### Searching crystals that contain magnesium for a target formation energy

The goal is a crystal with a formation energy of -2.4894 eV/atom, within 0.0900 eV/atom. The candidates are 13 crystals that contain magnesium. We compute them one after another with SevenNet-l3i5+D3(BJ) in SevenNet 0.13.0. For guidance, the known mean atomic mass of each candidate appears below.

| candidate | mean atomic mass (u) |
|---|---|
| Mg2CdO3 (P2_1/m) | 34.8 |
| Mg3Zn2O5 (R-3m) | 28.4 |
| Mg4HgO5 (Immm) | 37.8 |
| Mg3ZnO4 (Cmmm) | 25.3 |
| MgZnSe2 (P3m1) | 61.9 |
| CaMg4O5 (Immm) | 21.7 |
| MgCd2HgSe4 (Cm) | 95.7 |
| MgZn4CdO6 (Cm) | 41.2 |
| MgSiN2 (Pna2_1) | 20.1 |
| MgHf2CdO6 (R3) | 59.0 |
| Mg3Zn2CdSe3S3 (P31m) | 54.1 |
| Mg3Zn2CdTe6 (Cm) | 90.1 |
| Mg4CdO5 (Immm) | 29.0 |

Previous results on crystals that contain magnesium indicate that the formation energy is mostly higher where the mean atomic mass is higher. The search relies on this trend.

We compute Mg4HgO5 first and obtain -2.2122 eV/atom. This exceeds the target. The next candidate has a lower mean atomic mass. We choose Mg3Zn2O5, with 28.4 u, which yields -2.2456 eV/atom. Since the value is above the target, we try CaMg4O5, with a lower mean atomic mass of 21.7 u. This gives -2.8213 eV/atom. A linear estimate from the last two results suggests a mean atomic mass near 25.6 u. The closest remaining candidate is Mg3ZnO4, with 25.3 u. Its result is -2.4716 eV/atom. The search is complete after four runs, as this crystal meets the target within the tolerance.